The mean nearest-neighbour distance of VB (Cmcm) should come to 1.9672 Å, within 0.0009 Å. I searched for the thickness of a film with (001) faces that does this, using PBE in Quantum ESPRESSO 7.5. The calculations can only be done at 5.9, 7.4, 8.9 and 10.4 Å, so those are the values to pick from.

The starting point was 5.9 Å, which gave 1.9604 Å. The first run used a setting at one end of the range, and its value was too low. So only settings on one side are left. Next I tried 7.4 Å. It gives 1.9674 Å. This lies within the tolerance of the target. The search took two runs.